For GaSe (P6_3mc), the biaxial strain in the (0001) plane is sought at which the volume per atom equals 24.368 Å³ within a tolerance of 0.080 Å³. The calculations are done with r2SCAN+D3(BJ)-ATM in the unnamed plane-wave code. Only the settings -2.4, -1.2, 0, +1.2 and +2.4 % are available for the runs.

The first run, at +1.2 %, gives 25.174 Å³.

The result so far is too high, and since stretching a crystal usually gives it more volume, the setting -1.2 % is the appropriate next step. It gives 24.329 Å³.

This is within the tolerance, and the search ends here.

By interpolation between the runs, a value of exactly 24.368 Å³ corresponds to about -1.09 %.